Share of P replaced by As and the density of GaIn5P6 (Pm)

Calculations with LDA in VASP 6.6.1 are used to determine the share of P replaced by As at which GaIn5P6 (Pm) has a density of 5.1 g/cm³, within 0.1 g/cm³. Because the runs were restricted to 0, 33.3, 50, 83.3 and 100 %, intermediate settings are not considered here.

At 0 %, the initial calculation yields 4.8 g/cm³.

Because the opening run at the extreme end of the range already produced a value below the target, the search could move in one direction only. At 33.3 % the result was 5.1 g/cm³. The result is close enough to the target value of 5.1 g/cm³, so the search ends after two runs.